**Finding the pressure at which LiScS2 (R-3m) reaches a target maximum zone-centre phonon frequency without LO shift**

For LiScS2 (R-3m), which pressure brings the maximum zone-centre phonon frequency without LO shift to 383.14 cm⁻¹? We accept a result within 2.00 cm⁻¹. Calculations are done with PBEsol, using GPAW. The available settings are 0, 2, 4 and 8 GPa. No other values can be run.

Starting at 0 GPa gives 366.36 cm⁻¹. As the first run was made at an end of the range and fell short, there is just one direction left to explore. Trying 4 GPa gives 383.04 cm⁻¹. This is within the tolerance. The search ends after two runs.